This section determines the strain along [010] under uniaxial stress for which FeCo2Pt (Pmm2) attains a density of 13.159 g/cm³, to within 0.006 g/cm³, using EAM calculations in LAMMPS. Only the settings 0, +0.8, +1.6 and +2.4 % are available for the runs.

At 0 %, the first run gives a value of 13.197 g/cm³. So far the value is too high. Since stretching a crystal usually lowers its density, the next setting should lie on the side that corrects this, and +1.6 % was chosen. It gave 13.120 g/cm³. The last two runs define a straight line that crosses the target at about +0.79 %. Of the available settings, +0.8 % is closest, and it yields 13.160 g/cm³. This result lies close enough to the target, so no further runs are needed.